Which biaxial strain in the (001) plane gives Ti3Sn (Cu3Au type) a volume per atom of 17.97 Å³, within 0.01 Å³? To find out, we calculate the volume per atom with r2SCAN+SOC in the unnamed plane-wave code at several settings. The choice is restricted to -1.6, -0.8, 0, +0.8 and +1.6 %, since these are the only settings at which a run can be made.

Our first calculation is made at 0 %. It gives 17.92 Å³. So far the value is too low. Physics gives a clear hint here: stretching a crystal usually gives it more volume. Following that hint, we move to +0.8 % and obtain 17.97 Å³. The search is finished, since this value is close enough to 17.97 Å³. It took two runs.